Searching crystals that contain tellurium for a given maximum zone-centre phonon frequency without LO shift

Here is the search for a maximum zone-centre phonon frequency without LO shift of 797.89 cm⁻¹, within 20.00 cm⁻¹, among 16 crystals that contain tellurium. Each candidate was calculated in turn with PBEsol in the unnamed code. For guidance I had the mean atomic mass of all candidates already, as in this table.

| candidate | structure | mean atomic mass (u) |
|---|---|---|
| Zn5TeSeS3 | R3m | 63 |
| SnTe2 | Fd-3m | 125 |
| Zn5CdTe5S | P3m1 | 92 |
| LiTa2AgTe6 | C2/m | 124 |
| MgCd5Te4Se2 | P3m1 | 105 |
| CdAu2SnTe4 | I-42m | 142 |
| SrCoTeO | Cmcm | 73 |
| Cu2GeTe3 | Imm2 | 97 |
| Al2CuAgTe4 | I-42m | 92 |
| MgZnHgTe3 | P3m1 | 112 |
| Mg3TeSeS | P3m1 | 52 |
| GaAuTeSe | I2_12_12_1 | 118 |
| InTe | I4/mcm | 121 |
| BeTeO4 | I-4 | 33 |
| Mg2CdHgTe4 | P3m1 | 109 |
| Zn3TeSeS | P3m1 | 72 |

Earlier results for crystals that contain tellurium show that those with a higher mean atomic mass mostly have a lower maximum zone-centre phonon frequency without LO shift, so I used that to guide the choice.

First up was Zn5TeSeS3, with a result of 327.43 cm⁻¹. Too low, so I picked BeTeO4, whose mean atomic mass of 33 u is lower. Its result was 809.56 cm⁻¹. This one fits, and the search ended after two runs.